# Matching a target density within crystals that contain calcium

Which of 13 crystals that contain calcium has a density of 1.73 g/cm³, within 0.07 g/cm³? Density is calculated one candidate at a time with PBE in the unnamed code.

Mean atomic mass, already known, for each candidate:

| candidate | structure | mean atomic mass (u) |
|---|---|---|
| CaYS6 | Pm-3m | 40.2 |
| CaHf4 | P6/mmm | 150.8 |
| Ca3Ru2Te | P-4m2 | 75.0 |
| Ca2PbB | P-6m2 | 74.5 |
| Ca3Zr3N2 | P4/mmm | 52.7 |
| CaYI3 | P6_3/mmc | 101.9 |
| Ca2Al3O3 | P4/nmm | 26.1 |
| CaF2 | R-3m | 26.0 |
| CaB6 | R-3m | 15.0 |
| Ca2Ti2N | P-3m1 | 38.0 |
| CaZrN | P4/mmm | 48.4 |
| Ca3TiN3 | Cmcm | 30.0 |
| CaB6 | Pm-3m | 15.0 |

For crystals that contain calcium, earlier results link a higher mean atomic mass mostly to a higher density, which guides the next choice.

The first candidate, CaF2, gives 3.10 g/cm³. The result is too high, so CaB6 (R-3m) follows, its mean atomic mass lower at 15.0 u. Result 1.74 g/cm³. This crystal meets the target of 1.73 g/cm³ within tolerance. Search ends.